The aim is to find, among 9 films that contain titanium, a crystal whose electron affinity is 5.6 eV to within 0.1 eV. Candidates were calculated one after another using PBE in GPAW with local orbitals. The geometries were taken from an earlier relaxation performed with PBEsol.

Earlier calculations provide the band gap for every candidate, as given in the following table.

```
candidate       crystal structure                    film  band gap (eV)
TiO2(101)                I4_1/amd                  10.5 Å          2.429
Sc2TiSiO7(010)                 Cm                  13.0 Å          3.719
CaTiO3(001)                  Pnma                   5.3 Å          3.033
ZrTiS4(010)                P2_1/m                   5.5 Å          0.517
TiS2(110)                   I-42d                   7.6 Å          1.128
HfTiO4(100)                    C2                   4.8 Å          3.796
TiZnO3(10-11)                 R-3                   8.4 Å          2.720
Hf2TiO6(010)                    –  8 Å, Ti at the surface          2.240
TiSi3C4(11-20)               P3m1                   7.8 Å          0.711
```

In earlier results for films that contain titanium, crystals with a larger band gap have mostly shown a smaller electron affinity. This observation is used to choose among the candidates.

A first calculation on Sc2TiSiO7(010) yields 2.5 eV. The next candidate is ZrTiS4(010), selected for its smaller band gap of 0.517 eV, since the previous value was too low. Its result is 5.6 eV. Since the value is within the tolerance, this crystal is identified as the one sought, and no further candidates need to be examined.